Target: a uniaxial stress of 0.733 GPa for ZnGeAsP (I2_12_12_1), within 0.100 GPa. Calculations with SevenNet-l3i5 in SevenNet search over strain along [010] under uniaxial stress. The search is limited to runs at -2, -1, +1 and +2 %.

Starting at +1 % gives 0.518 GPa. The value so far is too low. Since more stretching needs more tensile stress, the next run uses +2 %, which gives 1.059 GPa. Neither +1 % nor +2 % gives a result within tolerance of the target, 0.733 GPa, although the target lies between their results. The nearer one is +1 % (0.518 GPa). By a straight line between the two, the target would be reached at about +1.4 %.